We seek the strain along [111] under uniaxial stress at which the density of WO3 (ReO3 type) comes to 6.84 g/cm³, within 0.01 g/cm³. Each run is a calculation with PBE in ABINIT 10.8.3. Only the settings -3, -1.5, 0, +1.5 and +3 % can be computed.

At −3 %, the calculation yields 6.95 g/cm³.

The value so far is too high. It is known that stretching a crystal usually lowers its density. The next setting is therefore −1.5 %, on the side this points to. It gives 6.92 g/cm³.

A linear estimate from the last two runs puts the target near +2.5 %. We run at +3 %, the closest available setting, and obtain 6.84 g/cm³.

This lies within the tolerance. The search ends here.